## Setting the minimum direct gap of SnSiO4 (Cmmm) by varying the biaxial strain in the (001) plane

We search for the biaxial strain in the (001) plane that sets the minimum direct gap of SnSiO4 (Cmmm) to 2.056 eV within 0.030 eV. Each run uses PBEsol in FLEUR. Calculations are available only at -2, -1, 0, +1 and +2 %.

Our first run uses +2 % and returns 1.776 eV. At the edge of the available range, the first setting gives a value below the target. The search is thus restricted to one side. Setting +1 % is tried next and yields 1.922 eV. A straight line through the last two runs reaches the target near +0.1 %. The nearest available setting is 0 %. It gives 2.075 eV. This is within the tolerance, so no further run is needed.